# Choosing biaxial strain in the (0001) plane to set the minimum direct gap of LaLuO3 (P3m1)

I search for the biaxial strain in the (0001) plane that brings the minimum direct gap of LaLuO3 (P3m1) to 4.46 eV ± 0.01 eV, calculating with PBEsol in VASP. The settings I can compute are limited to -0.75, 0, +0.75 and +1.5 %.

At +1.5 %, the result is 4.37 eV. My first run used the setting at one end of the range, and its result came out too low. That leaves only settings on one side, so I ran 0 % next, which gives 4.43 eV. A linear estimate from the two latest runs gives about -0.75 %. The closest setting I can use is -0.75 %. It gives 4.46 eV. That is within the tolerance, so the search ends here.